A search was made for the pressure that brought the density of Ba2SiO4 (Pnma) to 5.53 g/cm³, within 0.02 g/cm³, using calculations with PBEsol in Quantum ESPRESSO. No settings other than 0, 2, 4 and 8 GPa could be used for the runs.

Starting at 4 GPa, the calculation gave a value of 5.78 g/cm³. The current value was too high, and because pressure raises the density, the search turned to the side this implied. At 2 GPa the result was 5.65 g/cm³. From a linear estimate based on the last two runs, the target was expected at about 0.2 GPa. The next run, at 0 GPa, gave 5.52 g/cm³. As this was within the tolerance, the search stopped at that point.